## Finding the biaxial strain in the plane normal to [001] at which TiSi2 (Cmcm) reaches a target volume per atom

To find the biaxial strain in the plane normal to [001] that brings the volume per atom of TiSi2 (Cmcm) to 14.60 Å³ (tolerance 0.04 Å³), we ran a series of PBE calculations in the unnamed code. Only the settings -2.91, 0, +1.24 and +1.67 % are accessible in the present set of runs.

We started at 0 %, which gives 14.35 Å³.

At this stage the result was too low. It is known that stretching a crystal usually gives it more volume, so +1.24 % was chosen next, giving 14.61 Å³. No further settings were tried, as this value falls within the tolerance. The search thus required two runs.